# Selecting from crystals that contain sodium for a required minimum direct gap

We look for a crystal with a minimum direct gap of 2.252 eV, give or take 0.100 eV, among 10 crystals that contain sodium. Each candidate is calculated in turn with WC in FLEUR. Before these calculations, the structures were relaxed with a different method, PBE.

The mean atomic mass is known beforehand for all candidates and is given in the following table.

| candidate | structure | mean atomic mass (u) |
|---|---|---|
| NaLaZrTiO6 | P2/m | 39.70 |
| Na3I2Cl | P-3m1 | 59.70 |
| Rb2NaBiCl6 | P4/mmm | 61.56 |
| NaYF4 | R-3m | 31.31 |
| Na2TaNbO6 | Fm-3m | 41.58 |
| NaCl | rock salt | 29.22 |
| Na5ICl4 | P4/mmm | 38.36 |
| NaLiIr2O4 | P2/m | 59.80 |
| NaLaTeSe | R3m | 92.12 |
| NaNbO3 | R3m | 32.78 |

In crystals that contain sodium, as earlier results show, the minimum direct gap mostly decreases as the mean atomic mass becomes higher. This served as our guide in the search.

1. We start with Na2TaNbO6, which gives 1.884 eV.
2. Since the value is too low, the next choice is Na5ICl4, with a lower mean atomic mass of 38.36 u. Its result is 2.793 eV.
3. The result is above the target. We therefore pick NaLaZrTiO6, whose mean atomic mass is higher at 39.70 u, and obtain 2.319 eV.

This crystal therefore meets the requirement, which completes the search after three runs.